# Matching a required density of LiZnB2 (P-6m2) through the pressure

The aim of this part was to find the pressure at which the density of LiZnB2 (P-6m2) reached 4.00 g/cm³, within 0.01 g/cm³. To answer this, calculations were run with SevenNet-l3i5 in SevenNet 0.13.0. For this question, the available settings were 0, 2, 4 and 6 GPa, and each run used one of these values.

The first run, at 0 GPa, gave 3.80 g/cm³. At this point the value was too low. From physics, pressure raises the density. Following this, 2 GPa was run next and gave 3.91 g/cm³. A linear estimate from the last two runs put the target at about 3.6 GPa. The closest setting available was 4 GPa, and the run there gave 4.00 g/cm³. This met the target of 4.00 g/cm³ within the tolerance, so the search was complete.